## Debye temperature across crystals that contain nitrogen

Among 13 crystals that contain nitrogen, I searched for one with a Debye temperature of 606.4 K, within 10.0 K. The calculations used MACE-MPA-0 in MACE, one candidate per run.

Below is the mean atomic mass of each candidate, known before the search.

```
candidate        structure  mean atomic mass (u)
Ga2PN                P-4m2                 46.11
HfTi5C2N2               C2                 46.99
MgGeAsN               P3m1                 46.47
Ta5W5N12              P321                 90.55
Sc3SN2                Immm                 32.49
Al8SbAs4PN2           Fmm2                 43.52
Sc3Al3Ga5BN12         P31m                 30.97
ScAlN2                P3m1                 24.99
HfRuN                 P3m1                 97.86
HfN            zinc blende                 96.25
NbMoN2                Pmma                 54.22
Y5GaN6               P-6m2                 49.86
Ga6As4PN                Pm                 63.58
```

For crystals that contain nitrogen, earlier results link the two properties in opposite directions. Those with a higher mean atomic mass mostly have a lower Debye temperature. I picked candidates on that basis.

1. Y5GaN6 came first. Its Debye temperature is 407.0 K.
2. This falls short. ScAlN2 has a lower mean atomic mass, 24.99 u, so I tried it next. It gives 601.6 K.

That matches the target of 606.4 K. The search ends with this crystal, after two runs.